## Finding a crystal with a given electron affinity among films with (11-20) faces

This search runs through 16 films with (11-20) faces, one calculation at a time, until one has an electron affinity of 2.4 eV, within 0.1 eV. All calculations use PBE in VASP. For each of the candidates, the band gap is known from previous calculations:

| candidate | crystal structure | film | band gap (eV) |
|---|---|---|---|
| Mg2Zn2HgTe5(11-20) | R3m | 9.1 Å | 1.504 |
| LiYNCl(11-20) | R3m | 7.0 Å | 1.893 |
| Al2AsP(11-20) | R3m | 17.9 Å | 1.021 |
| Al4SbAs2P(11-20) | R3m | 10.2 Å | 0.519 |
| Li2WGeO6(11-20) | R-3 | 7.6 Å | 1.974 |
| Si(11-20) | R-3 | 16.5 Å, H-capped | 0.289 |
| Mg2ZnCdS4(11-20) | P3m1 | 10.1 Å | 2.470 |
| HgSnCO(11-20) | R3m | 7.2 Å | 0.661 |
| Cd3TeSe2(11-20) | P3m1 | 4.5 Å | 1.889 |
| GaBPN(11-20) | R3m | 4.8 Å | 0.470 |
| Al2GaIn2Sb5(11-20) | R3m | 6.8 Å | 0.205 |
| KGdSeO(11-20) | R3m | 7.7 Å | 1.929 |
| In5As4N(11-20) | R3m | 6.3 Å | 0.471 |
| AlSb(11-20) | wurtzite | 8.8 Å | 1.265 |
| LiMgH3(11-20) | R3c | 9.9 Å | 3.039 |
| InAlN2(11-20) | R3m | 8.3 Å | 0.727 |

In earlier results for films with (11-20) faces, the band gap and the electron affinity have mostly moved in opposite directions, so that a larger band gap meant a smaller electron affinity. The search follows this trend. First in line is Cd3TeSe2(11-20), with a result of 3.8 eV. The last result lies above the target, which calls for a larger band gap. The candidate LiMgH3(11-20), at 3.039 eV, yields 2.4 eV. This is close enough to the target of 2.4 eV, so this crystal is the one the search was looking for, found after two runs.